Which of 11 crystals that contain magnesium has a minimum direct gap of 1.29 eV, within 0.10 eV? The minimum direct gap is calculated for one candidate at a time with RPBE in SIESTA 5.4.2. Before these calculations, the structures were relaxed with PBE. Known values of mean atomic mass for the candidates are as follows.

| candidate | structure | mean atomic mass (u) |
|---|---|---|
| MgZn4Te5 | R3m | 92.38 |
| Mg2Cd2TeSe3 | P3m1 | 79.74 |
| Mg2ZnCd4HgTe8 | Imm2 | 111.56 |
| MgTi2O5 | Cmcm | 25.00 |
| Mg2ZnHgTe4 | R3m | 103.12 |
| Mg2Cd2HgSe5 | P3m1 | 86.89 |
| Mg2In2O5 | P6_3/mmc | 39.80 |
| Mg2ZnCd4S7 | R-3m | 56.29 |
| MgZn4CdO6 | P3m1 | 41.19 |
| Mg2GeSnO6 | R3 | 33.59 |
| MgTiO3 | R-3 | 24.03 |

Among crystals that contain magnesium, a higher mean atomic mass has mostly gone with a smaller minimum direct gap in earlier results. The choice of candidates follows this rule.

1. For MgZn4CdO6, the first candidate, the minimum direct gap comes out as 0.60 eV.
2. Too low, so the search turns to a lower mean atomic mass, choosing MgTiO3 (24.03 u), which gives 3.58 eV.
3. From the last two results, a linear estimate gives a mean atomic mass of about 37.22 u. The closest candidate left is Mg2In2O5 (39.80 u), which gives 1.78 eV.

No untried candidate has a mean atomic mass between 39.80 u and 41.19 u, the interval in which the sought crystal is expected to lie according to the results so far and the rule guiding the search. The search therefore closed with Mg2In2O5 as the closest case, at 1.78 eV.